Using the unnamed code at the PBE level, I search for the biaxial strain in the (001) plane that brings the band gap of Li8S3O (Pm-3m) to 2.95 eV, with a tolerance of 0.01 eV. Calculations were feasible at 0, +0.75, +1.5 and +2.25 % and at no other setting.

A first calculation at 0 % results in 3.03 eV. My first result, obtained at one limit of the settings, exceeded the target. With only one direction left to explore, I ran +1.5 % next and obtained 2.95 eV. The run at +1.5 % gives 2.95 eV and thus meets the target. In total, I needed two runs.